To find the thickness of a hydrogen-capped film with (100) faces that gives SiGe2Sn (Pmn2_1) a minimum direct gap of 1.311 eV (within 0.050 eV), I ran the unnamed code with PBEsol at several settings. We can only run it at 4.1, 6.2, 8.2 and 10.3 Å.

I began with a run at 4.1 Å. It came out at 1.908 eV. The value from the first run was too high, and that run already used an extreme setting. So the search can only go one way. 8.2 Å comes next and gives 1.061 eV. 4.1 Å and 8.2 Å give results on either side of the target. So I went to 6.2 Å in between, which gave 1.338 eV. This lies within the tolerance of the target. The search took three runs.